The ionisation energy of films with (100) faces that contain nitrogen: finding a match to a target

Among 12 films with (100) faces that contain nitrogen, one with an ionisation energy of 7.3 eV, within 0.1 eV, is sought. Candidates are calculated one at a time with HSE06@PBE in GPAW. The structures were relaxed beforehand with PBEsol. The band gap of the candidates, taken from earlier calculations, is listed below.

| candidate | crystal structure | film | band gap (eV) |
|---|---|---|---|
| Si2CN4(100) | Aea2 | 5.5 Å | 4.985 |
| Al2GaN3(100) | Cmc2_1 | 14.1 Å | 4.078 |
| ZnSiN2(100) | Pna2_1 | 7.9 Å | 3.457 |
| LiSiNO(100) | Pca2_1 | 5.2 Å | 4.808 |
| NaLiAsPN4(100) | I-4 | 12.4 Å | 2.255 |
| GaNO4(100) | I-4 | 4.5 Å | 5.245 |
| Al2Ga2P2NCl3(100) | – | 10 Å, N at the surface | 3.025 |
| AlGa2P2N(100) | Imm2 | 3.6 Å | 1.965 |
| NbNO(100) | I4_1md | 3.9 Å | 3.289 |
| MgGeN2(100) | Pna2_1 | 8.2 Å | 2.614 |
| NaN3(100) | C2/m | 11.8 Å | 5.417 |
| AlGa4N5(100) | I-4 | 3.5 Å | 1.538 |

In earlier results for films with (100) faces that contain nitrogen, band gap and ionisation energy mostly rise together, a larger band gap coming with a higher ionisation energy. The next candidate is chosen accordingly. For LiSiNO(100), the first candidate, the ionisation energy is 6.8 eV. That is too low, so a crystal with a larger band gap comes next: GaNO4(100), with 5.245 eV. It gives 9.2 eV. Linear estimate from the last two results: a band gap of about 4.899 eV. Next is Si2CN4(100), nearest at 4.985 eV, giving 7.3 eV. That meets the target of 7.3 eV, and the search stops after three runs.